### Searching films with (11-20) faces that contain selenium for a target minimum direct gap

Among 9 films with (11-20) faces that contain selenium, we look for a minimum direct gap of 1.8 eV within 0.1 eV, computing each candidate with PBE in VASP. The following table gives the mean nearest-neighbour distance of the candidates, as obtained in earlier calculations.

```
candidate         crystal structure    film  mean nearest-neighbour distance (Å)
Mg4CdSe5(11-20)                 R3m   4.3 Å                                 2.52
Zn4CdSeS4(11-20)                R3m   5.9 Å                                 2.34
Hg2TeSe(11-20)                 P3m1   9.1 Å                                 2.70
MgPbSeS(11-20)                  R3m   8.1 Å                                 2.56
Mg3Se2S(11-20)                 P3m1   4.2 Å                                 2.44
Zn5SeS4(11-20)                  R3m   5.8 Å                                 2.31
Pb2SeS(11-20)                  P3m1  10.1 Å                                 2.79
AgSnTeSe(11-20)                 R3m   8.4 Å                                 2.69
ZnCdTeSe(11-20)                P3m1   4.4 Å                                 2.51
```

Among films with (11-20) faces that contain selenium, a larger mean nearest-neighbour distance has mostly gone together with a smaller minimum direct gap in earlier results, and the search makes use of this.

We start with ZnCdTeSe(11-20). The calculation gives 2.3 eV. To lower the result, we pick MgPbSeS(11-20), whose mean nearest-neighbour distance is larger at 2.56 Å. The calculation gives 2.1 eV. A straight line through the last two results puts the target at a mean nearest-neighbour distance of about 2.64 Å. Among the remaining candidates AgSnTeSe(11-20) comes nearest (2.69 Å), and it gives 0.3 eV. We end the search after three runs with no crystal found. Applied to the values obtained, the rule that guides the search requires a mean nearest-neighbour distance between 2.56 Å and 2.69 Å. All untried candidates lie outside this window. The closest value is MgPbSeS(11-20)'s, 2.1 eV.